# Finding the pressure that gives Cs2O (R-3m) a target lattice parameter a

I wanted to find the pressure at which the lattice parameter a of Cs2O (R-3m) reaches 4.184 Å, within 0.006 Å, using r2SCAN calculations in GPAW. I can only run calculations at the following settings: 0, 0.5, 1 and 1.5 GPa.

The first run, at 0 GPa, gave 4.202 Å.
The value so far is too high. Since pressure usually shortens the lattice parameters, I moved to 1 GPa, which gave 4.140 Å.
A straight line through the last two runs reaches the target at about 0.29 GPa. The nearest available setting is 0.5 GPa, which gave 4.172 Å.
This search stops without a setting that meets the tolerance. The target of 4.184 Å falls between the results of the adjacent settings 0 GPa and 0.5 GPa, and neither is close enough. The best available is 0.5 GPa, which gave 4.172 Å. A linear estimate between them places the target at about 0.30 GPa.